# The mean nearest-neighbour distance of Hg3PbTe3Se (P4/mmm) as a function of pressure

Calculations with PBEsol, done in VASP 6.6.1, are used to find the pressure at which the mean nearest-neighbour distance of Hg3PbTe3Se (P4/mmm) comes to 2.953 Å, within a tolerance of 0.003 Å. For reference, the available settings are 0, 1.5, 3, 4.5 and 6 GPa, and no others.

At 0 GPa, the first calculation yields 2.971 Å. So far the result is too high, and pressure usually brings the atoms closer together. The search therefore continues with 1.5 GPa, and the value becomes 2.954 Å. With this, the target of 2.953 Å is reached within the tolerance, and no further runs are needed.